Screening films with (100) faces for a target ionisation energy

Target: an ionisation energy of 5.85 eV within 0.10 eV, among 11 films with (100) faces. Each candidate is calculated in turn with LDA in SIESTA. Before these calculations, each structure was relaxed with r2SCAN.

The band gap of each candidate is known from earlier calculations:

| candidate | crystal structure | film | band gap (eV) |
|---|---|---|---|
| SiO2(100) | rutile | 8.4 Å | 4.656 |
| KNa2AsO4(100) | I-42m | 5.7 Å | 3.326 |
| Ga2O3(100) | C2/m | 17.9 Å | 2.074 |
| CuAsS(100) | Pnma | 11.3 Å | 0.242 |
| Ga2InSb3(100) | I-4m2 | 4.4 Å | 0.790 |
| SiC(100) | C2/m | 14.9 Å | 0.589 |
| Al2Ga3Sb4As(100) | Imm2 | 8.6 Å | 0.541 |
| Pb4TeSeS2(100) | C2/m | 21.1 Å | 0.623 |
| MgZn4S5(100) | Imm2 | 7.6 Å | 2.819 |
| Ba2Sr2P2O(100) | I4/mmm | 4.8 Å | 1.450 |
| Sr2HfSnO6(100) | I4/m | 8.5 Å | 2.416 |

Among films with (100) faces, those with a larger band gap have mostly had a higher ionisation energy in earlier results, and the choice of candidates follows this.

1. The first candidate is Pb4TeSeS2(100), with an ionisation energy of 5.22 eV.
2. Too low. Next is Ga2InSb3(100), whose band gap is larger at 0.790 eV, giving 4.83 eV.
3. Ga2InSb3(100) moved the result away from the target, so the band gap is not the only factor. The search continues. Since the value is too low, the search moves to a larger band gap: Ba2Sr2P2O(100) (1.450 eV), giving 1.78 eV.
4. The result for Ba2Sr2P2O(100) moved away from the target, against the rule of thumb, so band gap is not all that counts. The search goes on. To bring the value up, SiO2(100) with a larger band gap (4.656 eV) is calculated next: 8.84 eV.
5. A straight line through the last two results puts the target at a band gap of about 3.298 eV. Of those left, KNa2AsO4(100) comes nearest (3.326 eV) and gives 5.90 eV.

With the result inside the tolerance of the target, this crystal is the one sought. The search took five runs.